At what biaxial strain in the (001) plane does Al7Co (Pmmm) reach a volume per atom of 14.82 Å³, to within 0.01 Å³? Calculations with PBEsol in Quantum ESPRESSO answer this. We can run calculations at 0, +0.5, +1 and +1.5 % and at no other settings.

The search begins with a run at 0 %, giving 14.72 Å³. As stretching a crystal usually gives it more volume, and the result so far is too low, +1 % is tried next. It yields 14.91 Å³.

Drawing a straight line through the last two results puts the target at roughly +0.53 %. We therefore run at +0.5 %, the closest setting available, and get 14.82 Å³. That is close enough to the target of 14.82 Å³, and the search stops after three runs.

The table below lists every run described above, in the order they were carried out.

<table>
<tr><th>strain (%)</th><th>volume per atom (Å³)</th></tr>
<tr><td>0</td><td>14.72</td></tr>
<tr><td>1</td><td>14.91</td></tr>
<tr><td>0.5</td><td>14.82</td></tr>
</table>